Looking among crystals of three elements for one with a given mean nearest-neighbour distance

Among 14 crystals of three elements, I looked for one with a mean nearest-neighbour distance of 1.9238 Å (within 0.0400 Å), calculating the candidates one after another with PBEsol in VASP. The table below gives the mean atomic mass of each candidate, which is already available.

```
candidate  structure  mean atomic mass (u)
FeCo2Pd2         R3m                 77.31
La2InRh2      P4/mbm                119.69
TaNb3Bi4        Pmm2                161.95
CoNiPt2         Pmmm                126.95
ScGa3O6           R3                 35.01
In4As3P         Pmm2                 89.38
Ge2Se6C         C222                 70.12
LuPO3           R-3c                 50.79
HfV3O8          C2/m                 38.28
In4AsN3           Cm                 72.03
TaVO5         Pmn2_1                 44.56
RbSmTe2         R-3m                122.76
Hf7VSi8         Pmmm                 95.32
Ag2AuPd         Pmm2                129.78
```

In earlier results for crystals of three elements, those with a higher mean atomic mass have mostly had a larger mean nearest-neighbour distance as well, and this guides the choice here. First up is Hf7VSi8, with a result of 2.6726 Å. As the result lies above the target, the search continues with ScGa3O6, where the mean atomic mass is lower at 35.01 u, and obtains 1.9455 Å. This crystal fits the requirement, so no further candidates need to be checked.